The aim is to find the strain along [0001] under uniaxial stress at which the density of Cu3SeS2 (P-6m2) comes to 5.112 g/cm³, within 0.008 g/cm³. Calculations with SevenNet-l3i5 in SevenNet are used for this. Calculations are possible at -2.4, -1.2, 0, +1.2 and +2.4 % and at no other settings.

At −1.2 %, the first calculation yields 5.144 g/cm³. It is known that stretching a crystal usually lowers its density. With the current value too high, this points to 0 % as the next setting, which gives 5.107 g/cm³. This is within the tolerance, and the search ends here.